We are looking for a crystal among 13 crystals of space group R3 whose Young's modulus is 179.58 GPa to within 6.00 GPa. The Young's modulus is calculated for one candidate after another, using MACE-MPA-0 in MACE 0.3.16.

We begin with what earlier calculations tell us: the formation energy of every candidate, shown in the table below.

```
candidate    formation energy (eV/atom)
LaLuScAlO6                       -3.436
Ni4SiGe3                         -0.246
InCuSn2O6                        -1.497
SnSbPS6                          -0.081
LiCuBi2S6                        -0.188
In4Ni3Pt                         -0.148
LaRu2BiO6                        -1.675
Li4TaNb3O12                      -2.704
MgZr2ZnO6                        -2.934
Hf3Si3N8                         -1.183
Li2BiPO6                         -1.742
YAl2InO6                         -2.800
LiCuIr2O6                        -0.994
```

Earlier results for crystals of space group R3 show that those with a higher formation energy mostly have a lower Young's modulus. We used this to guide our choice of candidates.

The calculation for InCuSn2O6, the first candidate, gives 121.48 GPa. Since we are below the target, we look for a lower formation energy. For YAl2InO6 it is -2.800 eV/atom, and the result is 203.76 GPa. If the result changes linearly with the formation energy through the last two points, the target lies at about -2.417 eV/atom. We therefore take Li4TaNb3O12, whose formation energy of -2.704 eV/atom is the closest left, and get 142.91 GPa. After three runs, the search ends without a match. The results so far and the rule that guided the search indicate that the crystal we want should have a formation energy between -2.800 eV/atom and -2.704 eV/atom. None of the candidates left untried falls in that range, however. The closest result came from YAl2InO6, at 203.76 GPa.